At which strain along [100] under uniaxial stress does the mean nearest-neighbour distance of Ga4Sb2AsP (P1) reach 2.5060 Å, within 0.0007 Å? Calculations with PBE in VASP answer this. Runs are available only at 0, +0.75, +1.5 and +2.25 %.

A first calculation at 0 % yields 2.4923 Å.

It is known that stretching a crystal usually moves its atoms apart. The value so far being too low, +0.75 % was chosen next and gave 2.4969 Å.

A straight line through the last two runs reaches the target at about +2.23 %. The nearest available setting, +2.25 %, gives 2.5058 Å.

The value is close enough to the target, so no further run is needed. The search took three runs.